# Finding a crystal with the right minimum direct gap among crystals that contain tin

Which of 8 crystals that contain tin has a minimum direct gap of 0.8 eV, within 0.1 eV? We calculate the minimum direct gap with WC in ABINIT, one candidate at a time. Before we start, it helps to look at the mean nearest-neighbour distance of each candidate, which is known from earlier calculations.

```
candidate	mean nearest-neighbour distance (Å)
SnO2 (Fd-3m)	1.92
SnC (zinc blende)	2.18
SnO2 (P3_121)	1.95
SiSn (zinc blende)	2.60
TiSnO3 (P4mm)	1.95
SnO2 (P3_221)	1.95
Si5Sn (I-4m2)	2.40
TiSnO3 (cubic perovskite)	2.11
```

A useful pattern from earlier results: among crystals that contain tin, a larger mean nearest-neighbour distance mostly comes with a smaller minimum direct gap. We will use this as a guide.

Our first calculation is for SnO2 (Fd-3m), with a result of 1.5 eV. The result is above the target. Following the rule of thumb, we move to a larger mean nearest-neighbour distance and choose SnC (2.18 Å), which gives 0.7 eV. This is within the tolerance of the target, so this crystal is the one we were looking for.